# Crystals that contain arsenic and the search for a wanted mean nearest-neighbour distance

Among 14 crystals that contain arsenic, we seek a mean nearest-neighbour distance of 2.394 Å, allowing a deviation of 0.030 Å. Calculations with PBEsol in the unnamed code proceed one candidate at a time.

Before any calculation, we have the mean atomic mass of every candidate, as follows.

| candidate | mean atomic mass (u) |
|---|---|
| Nb4As3P (P1) | 78.4 |
| Al4In2Sb4AsP (Cm) | 77.5 |
| Ga4As3P (Amm2) | 66.8 |
| AlGa2InBi3As (Cm) | 122.9 |
| In2SbAs (Pmn2_1) | 106.6 |
| NbAs2O6 (Pbca) | 37.6 |
| AlGaSbAs (Cm) | 73.3 |
| B4As3P (Cm) | 37.4 |
| Ta2V2Si4As3P (I4mm) | 69.3 |
| Ga3InAs2P2 (Pm) | 67.0 |
| Al2Ga3InAs4N2 (Cm) | 58.8 |
| Ga6Sb3As2P (P3m1) | 80.4 |
| Al4CdAs4S (R3m) | 55.2 |
| In4SbAs2P (Cmmm) | 95.2 |

Earlier results for crystals that contain arsenic show that those with a higher mean atomic mass mostly have a larger mean nearest-neighbour distance. This guides the choice of candidates.

1. We take AlGa2InBi3As first and obtain a mean nearest-neighbour distance of 2.630 Å.
2. We are above the target and move to In2SbAs, whose mean atomic mass of 106.6 u is lower. This gives 2.679 Å.
3. Against the rule of thumb, the result for In2SbAs moves away from the target. The mean atomic mass is thus only part of the picture, and we go on. Since the result exceeds the target, the next candidate has a lower mean atomic mass. We take Ga6Sb3As2P (80.4 u) and find 2.497 Å.
4. The last two results, joined by a straight line, point to a mean atomic mass of about 65.6 u. Of the candidates left, Ga4As3P (66.8 u) comes closest, and its calculation returns 2.405 Å.

Here the result agrees with the target of 2.394 Å, which identifies this crystal as the one sought.